We want to find the biaxial strain in the (001) plane at which Mn2FeNi9 (Cmmm) has a volume per atom of 11.272 Å³, to within 0.020 Å³. The calculations use MEAM in LAMMPS 22 Jul 2025. Only the settings -2, -1, 0, +1 and +2 % can actually be computed here.

Our first calculation is at −1 %, and it gives 11.186 Å³. We are too low at the moment. Recall that stretching a crystal usually gives it more volume. Following that, we try +1 % next, which gives 11.370 Å³. Drawing a straight line through the last two results, we expect the target at about −0.1 %. At 0 %, the nearest setting we can use, the result is 11.278 Å³. This lands close enough to 11.272 Å³, and we stop.